For Ca2N (R-3m), which pressure brings the mean nearest-neighbour distance to 2.3818 Å, give or take 0.0020 Å? We find out by running PET-OMAD-S in UPET. In this set of calculations, runs are possible at 0, 1.5, 3 and 4.5 GPa and nowhere in between.

The first run, at 4.5 GPa, gives 2.3503 Å. The current value is too low. From physics, pressure usually brings the atoms closer together, so the search moves on to 3 GPa. The result is 2.3652 Å. Going by a straight line through the two latest runs, the target sits at about 1.3 GPa. We run at 1.5 GPa and obtain 2.3817 Å. That is within the tolerance, so the search ends here after three runs.

The following table gathers the runs discussed above and keeps the order in which they were run.

```
pressure (GPa)  mean nearest-neighbour distance (Å)
4.5                                          2.3503
3                                            2.3652
1.5                                          2.3817
```